This entry tracks a search over share of Na replaced by Ag for Na2CO3 (P6_3/mmc). The target is a volume per atom of 12.58 Å³ within 0.03 Å³, and each run uses MACE-MPA-0+D3(BJ) in MACE 0.3.16. We can run at 0, 25, 50, 75 and 100 %, with nothing in between.

At 75 %, the first calculation returns 13.56 Å³. That is too high, and one run does not show which way to move, so a second run goes at 25 %. It gives 12.63 Å³. Not far enough yet. Continuing to 0 % yields 12.49 Å³. No setting meets the tolerance. 0 % and 25 % are neighbours and bracket 12.58 Å³, yet both miss. The nearer one is 25 %, with 12.63 Å³. Linear interpolation puts the target at roughly 16 %.